## Screening crystals that contain zinc for a target formation energy

Among 10 crystals that contain zinc, one with a formation energy of −1.739 eV/atom, within 0.080 eV/atom, is sought. Calculations with vdW-DF2 in SIESTA are run one candidate at a time.

For each candidate, the known mean atomic mass is shown in the table.

```
candidate     structure  mean atomic mass (u)
ZnSnO2             P4mm                  54.0
Li2ZnCdF6            R3                  30.6
Zn3CdSe2S2         P3m1                  66.3
Mg3Zn5O8           Amm2                  33.0
Zn2As2O7           C2/m                  35.7
Zn3HgSe2S2         P3m1                  77.3
Mg2Zn3O5            R3m                  32.5
ZnO         zinc blende                  40.7
Mg3Zn5O8             C2                  33.0
RbKZn2F6          Fm-3m                  36.9
```

For crystals that contain zinc, earlier results link the mean atomic mass and the formation energy. A higher mean atomic mass mostly means a higher formation energy. The choice of candidates follows this rule.

1. The search begins with Zn3HgSe2S2. Its formation energy is −0.780 eV/atom.
2. The result is above the target. The next choice is Zn3CdSe2S2, with a lower mean atomic mass of 66.3 u. It gives −0.896 eV/atom.
3. Too high. A crystal with a lower mean atomic mass is next. ZnO has 40.7 u and gives −1.737 eV/atom.

The result is close enough to the target of −1.739 eV/atom. This crystal is the answer, found after three runs.